Which of 13 crystals that contain antimony has an effective electron mass of 0.714 mₑ, within 0.010 mₑ? The effective electron mass is calculated for one candidate at a time with LDA in GPAW 26.7.0. PBEsol was used for the preceding structure relaxation.

For each candidate, the band gap is known from earlier calculations. The values follow.

```
candidate           band gap (eV)
Al4Sb2AsP (I-42m)            0.59
GaBSbP (P3m1)                0.64
Al3SbAsP (Cm)                0.81
Cs2AgSbCl6 (Fm-3m)           1.06
SnSb2O6 (P-31m)              1.00
GeSb2O6 (P-31m)              1.46
Al3Sb2As (P3m1)              0.32
TaSbO5 (Pmmm)                0.56
NaCaSb (P4/nmm)              0.91
Al4SbAs2P (Pmm2)             0.62
PbSb2O6 (P-31m)              1.86
BaSb2O6 (P-31m)              2.95
Li2TaSbO6 (R3)               3.07
```

Earlier results for crystals that contain antimony show that a larger band gap mostly goes with a larger effective electron mass. This guides the choice of candidates.

SnSb2O6 is calculated first. It gives 0.356 mₑ.

The result is below the target. The next candidate should have a larger band gap. Li2TaSbO6, at 3.07 eV, gives 0.713 mₑ.

This crystal is the one sought. The search ends.